Objective: find the biaxial strain in the (0001) plane at which the mean nearest-neighbour distance of BP (wurtzite) reaches 1.950 Å within 0.002 Å. Each run is a PET-OMat-S calculation in UPET 0.3.1. Runs are available only at the following settings: -1, -0.5, 0, +0.5 and +1 %.

At 0 %, the calculated value is 1.965 Å. Because stretching a crystal usually moves its atoms apart, and the value obtained so far is too high, the search moves to -1 %. This run gives 1.950 Å. The tolerance is met. No further runs are made.